Al (fcc), density. Want 3.72 g/cm³, within 0.06 g/cm³. Will scan pressure. PBEsol calculations in the unnamed code. We can compute at -2, -1, 0, 4.2, 9, 18, 30, 45 and 60 GPa and at no other settings.

Run 1, at 0 GPa, gives 2.77 g/cm³.

9 GPa is next, because pressure raises the density and the value so far is too low. It gives 3.03 g/cm³.

A line through the last two points hits the target near 32.9 GPa. Closest option is 30 GPa. Got 3.46 g/cm³.

From a straight line through the last two results: about 42.7 GPa. Nearest setting, 45 GPa, gives 3.70 g/cm³.

This meets the target of 3.72 g/cm³. Done after four runs.